The task was to set the biaxial strain in the (110) plane so that GaAs (zinc blende) had a density of 5.11 g/cm³, within 0.01 g/cm³. Calculations with PBEsol in GPAW 26.7.0 answered it. The available settings were -1, 0, +1 and +2 %. No others could be used.

The search began at 0 %, which gave 5.22 g/cm³. We had a value that was too high. The physics was clear: stretching a crystal usually lowers its density. So +2 % came next. Its result was 5.07 g/cm³. We drew a straight line through the last two results. It hit the target near +1.5 %. We ran the closest setting, +1 %, and got 5.14 g/cm³. +1 % and +2 % were neighbouring settings. The target of 5.11 g/cm³ lay between their results. Neither result was within the tolerance. The closer one was +1 %, at 5.14 g/cm³. A straight line between the two results reached the target at about +1.4 %.